# Search over pressure for the target maximum zone-centre phonon frequency without LO shift of Si (R-3)

This entry tracks a search for the pressure that brings the maximum zone-centre phonon frequency without LO shift of Si (R-3) to 491 cm⁻¹, within 3 cm⁻¹, using PBE calculations in GPAW 26.7.0. Bear in mind that we can only look at 0, 2.5, 5 and 7.5 GPa, since those are the settings for which runs can be done here.

A first calculation at 0 GPa yields 469 cm⁻¹. The first run sat at one end of the available settings and its value came out too low. That leaves only the settings on one side, so the next run uses 2.5 GPa, which gives 489 cm⁻¹. This is within the tolerance of the target, so the search stops here after two runs.